Among 12 sheets that contain antimony, which one has an electron affinity of 4.955 eV, within 0.060 eV? Calculations with rev-vdW-DF2 in VASP 6.6.1 check one candidate at a time.

The band gap of every candidate is known from earlier calculations. Here they are.

| candidate | form | band gap (eV) |
|---|---|---|
| GaBi2SbTe6 | 2 layers | 0.24 |
| Sb2Se3 | single layer | 0.80 |
| BiSb3Te3Se3 | 2 layers | 0.29 |
| BiSb3Se6 | single layer | 0.60 |
| Ge2Sb2Se5 | single layer | 0.59 |
| Bi2Sb2Te5S | 2 layers | 0.42 |
| Sn2BiSb3Te8 | single layer | 0.66 |
| Sn2SbS2I3 | 2 layers | 0.96 |
| LiSbO2 | 2 layers | 1.30 |
| CoSbS3 | 2 layers | 0.18 |
| Ge3Sb2O9 | 2 layers | 3.24 |
| In2SbCl | single layer | 0.92 |

We choose by band gap. For sheets that contain antimony, a larger band gap has mostly gone with a smaller electron affinity.

1. The calculation for Sn2SbS2I3 comes first. It gives an electron affinity of 4.557 eV.
2. This is too low, so we need a smaller band gap. Ge2Sb2Se5 has 0.59 eV. Its result is 4.878 eV.
3. A linear estimate from the last two results gives a band gap of about 0.50 eV. The closest remaining candidate is Bi2Sb2Te5S (0.42 eV). Its result is 4.738 eV.
4. The result for Bi2Sb2Te5S moved away from the target. This goes against the rule of thumb. So the band gap is not all that counts. The search goes on. Since the value falls short, we look for a smaller band gap. CoSbS3 has 0.18 eV, and its result is 5.202 eV.
5. The last two results give a straight line. The target lies at a band gap of about 0.31 eV. Of the candidates left, BiSb3Te3Se3 is closest (0.29 eV). It gives 4.914 eV.

This crystal matches the target. The search ends.